**Crystals of space group P2/m screened for a given longitudinal speed of sound**

The aim was to find which of 15 crystals of space group P2/m had a longitudinal speed of sound of 9.047 km/s, within 0.200 km/s. The longitudinal speed of sound was calculated for one candidate at a time with LDA in VASP.

The table below lists the known mean atomic mass of each candidate.

| candidate | mean atomic mass (u) |
|---|---|
| ZrHf3O8 | 63 |
| CuSbBr4 | 84 |
| ScInCu2O4 | 44 |
| YSc2AlN4 | 33 |
| FeRuSe4 | 79 |
| YAlGa2N4 | 39 |
| Sc2AlInN4 | 36 |
| YScIn2N4 | 52 |
| GaInCu2O4 | 47 |
| CuSbCl4 | 55 |
| YAlIn2N4 | 50 |
| YScGaInN4 | 47 |
| FeNiS4 | 40 |
| Sc8AlInN10 | 32 |
| FeRuS4 | 48 |

Earlier results for crystals of space group P2/m showed that those with a higher mean atomic mass mostly had a lower longitudinal speed of sound. This guided the choice of candidates.

For ZrHf3O8, the first candidate, the longitudinal speed of sound came out as 6.651 km/s. The result was too low. Next came ScInCu2O4, with a lower mean atomic mass of 44 u, which gave 6.008 km/s. Against the rule of thumb, ScInCu2O4 took the result further from the target. The mean atomic mass was clearly not the only factor, and the search continued. Being too low, the result pointed to a lower mean atomic mass. Sc8AlInN10 (32 u) was calculated next and gave 9.412 km/s. A straight line through the last two results put the target at a mean atomic mass of about 33 u. Of the candidates left, YSc2AlN4 came nearest, at 33 u, and gave 9.131 km/s. That result was within the tolerance, and the search among the crystals ended with this one.